Aim: find the share of N replaced by P at which YAl3N4 (Cm) has a formation energy of -0.7579 eV/atom, within 0.0500 eV/atom, using MACE-MPA-0 in MACE. The only available settings are 0, 25, 50, 75 and 100 %.

The first run, at 0 %, gives -1.3003 eV/atom.

The opening run took the outermost setting and fell short of the target. This leaves a single direction open. Moving to 25 % gives -1.2170 eV/atom.

The step helped but was too small, so 50 % is tried next and gives -0.9593 eV/atom.

A straight line through the two latest runs hits the target at about 70 %. At 75 %, the nearest available setting, the result is -0.8733 eV/atom.

The last step moved toward the target but fell short, so the next run is at 100 %, further on. It gives -0.6407 eV/atom.

No setting meets the target -0.7579 eV/atom. The neighbouring settings 75 % and 100 % bracket it without either result falling within tolerance, and 75 % comes closest with -0.8733 eV/atom. Linear interpolation between them puts the target near 87 %.